# Si7Sn9 (P3m1): finding the biaxial strain in the (0001) plane that gives the wanted mean nearest-neighbour distance

Using PBEsol in VASP 6.6.1, I searched for the biaxial strain in the (0001) plane at which Si7Sn9 (P3m1) has a mean nearest-neighbour distance of 2.5795 Å, to within 0.0010 Å. The available runs cover -1.5, -0.75, 0, +0.75 and +1.5 % and nothing in between.

The first run, at 0 %, gives 2.5718 Å. At this point the value was too low, and it is known that stretching a crystal usually moves its atoms apart. Following that, I tried +1.5 %, which gave 2.5865 Å. A linear estimate gives about +0.79 %. The nearest available setting is +0.75 %, and there the value is 2.5791 Å. That is close enough, so no further runs were needed.

All runs described above are listed below in the order I made them.

```
strain (%),mean nearest-neighbour distance (Å)
0,2.5718
1.5,2.5865
0.75,2.5791
```